Biaxial strain in the (0001) plane needed for a chosen volume per atom in BaAlSi (P-6m2)

The volume per atom of BaAlSi (P-6m2) should come to 27.154 Å³, give or take 0.030 Å³. We vary the biaxial strain in the (0001) plane and compute the volume per atom with r2SCAN+D3(BJ) in GPAW. Calculations exist for -1.5, -1, -0.5 and 0 % and for no other settings.

A first calculation at 0 % returns 27.583 Å³. The value so far is too high. Since stretching a crystal usually gives it more volume, the next setting is -0.5 %. It gives 27.379 Å³. From the last two runs, a straight line hits the target at roughly -1.05 %. At -1 %, the closest setting, the result is 27.175 Å³. So -1 % is the answer, with 27.175 Å³. That took three runs.